We seek the biaxial strain in the (001) plane at which Fe3C (Pnma) has a maximum atomic spin moment of 1.69 μB, to within 0.01 μB, and determine it with PBEsol calculations in VASP. Calculations are available only at the following settings: -2.4, -1.6, -0.8 and 0 %.

Starting at 0 %, we find 1.83 μB. A value that is too high at the very edge of the range leaves only one side to search. Of the settings on that side, -0.8 % comes next. It gives 1.79 μB. Drawing a straight line through the last two results, we expect the target at about -2.80 %. The closest setting we can use is -2.4 %. It gives 1.69 μB. This lies within the tolerance of the target, so the search ends after three runs.